For WN (WC type), the biaxial strain in the (0001) plane giving a Fermi velocity of 6.37 ×10⁵ m/s (within 0.02 ×10⁵ m/s) is determined by a series of PBE+SOC runs in GPAW 26.7.0. Structures relaxed previously with PBE were used for these calculations. Calculations are available for -1.2, 0, +1.2 and +2.4 % only.

A first run at +2.4 % gives 6.05 ×10⁵ m/s. The first run was made at the extreme setting and gave a value that is too low, so only settings on one side remain. The next run, at 0 %, gives 6.36 ×10⁵ m/s. With this, the tolerance is satisfied. In total, two runs were made.